The density of HgPbSeS (R3m) depends on the pressure. We seek the setting that gives 7.0 g/cm³, within 0.1 g/cm³, using calculations with LDA in SIESTA 5.4.2. Only the settings 0, 1, 2 and 3 GPa may be used for runs. Intermediate values are not accessible.

We begin at 1 GPa, which yields 7.2 g/cm³. Because pressure raises the density, a result that is too high tells us on which side of the current setting to look. The next run uses 0 GPa and yields 7.0 g/cm³. This agrees with the target within the tolerance, and the search concludes.